# Biaxial strain in the (001) plane required for a target mean nearest-neighbour distance in Li2CuSb (F-43m)

Li2CuSb (F-43m): the biaxial strain in the (001) plane is sought at which the mean nearest-neighbour distance equals 2.689 Å within 0.001 Å. Runs use PET-MAD-S 1.6+D3(BJ) in UPET. The available settings are limited to -1, 0, +1 and +2 %.

Starting at −1 %, the calculation gives 2.681 Å. Stretching a crystal usually moves its atoms apart. With the value too low, the next run uses +1 % and gives 2.697 Å. By a linear estimate the target lies at about 0.0 %. The next run is at the nearest available setting, 0 %: 2.689 Å. The result lies within tolerance. Total: three runs.

All runs described above are listed below in the order performed.

```
strain (%),mean nearest-neighbour distance (Å)
-1,2.681
1,2.697
0,2.689
```